## Matching a target band gap within crystals that contain sulfur

Among 15 crystals that contain sulfur, you look for a band gap of 2.893 eV, with a tolerance of 0.080 eV. The calculations run one by one in VASP 6.6.1 with r2SCAN. For each candidate we already know the formation energy from previous calculations, as the table shows.

```
candidate            formation energy (eV/atom)
Cu2HgSiSe2S2 (Fmm2)                     -0.4219
Ta3WS8 (Cmmm)                           -0.8995
AgGaS2 (P-4m2)                          -0.6067
Ge3Sn2Se4S (Cm)                         -0.2434
Cd2Ge2Te2SeS (Pmm2)                     -0.3081
GaInCdS4 (P222)                         -0.8011
Ge2SeS (P4/mmm)                         -0.1278
V2SiP2S2 (P-6m2)                        -0.3800
CsRbPt3S4 (Cmmm)                        -0.8806
Zn3Se2S (Imm2)                          -0.8865
Zn3Cd3Te4SeS (P1)                       -0.6044
ZnCd2S3 (C2)                            -0.8481
NiCu3Se2S2 (Cmm2)                       -0.2207
SnPb5S6 (C2/m)                          -0.6269
BaS (P6_3/mmc)                          -2.2968
```

Among crystals that contain sulfur, those with a higher formation energy mostly have a smaller band gap in earlier results, and this guides our choice.

The first candidate is V2SiP2S2, and its band gap comes out as 0.000 eV. The result lies below the target. You move to a lower formation energy and pick BaS (-2.2968 eV/atom), which yields 2.905 eV. The value is close enough to 2.893 eV, so this crystal is the answer.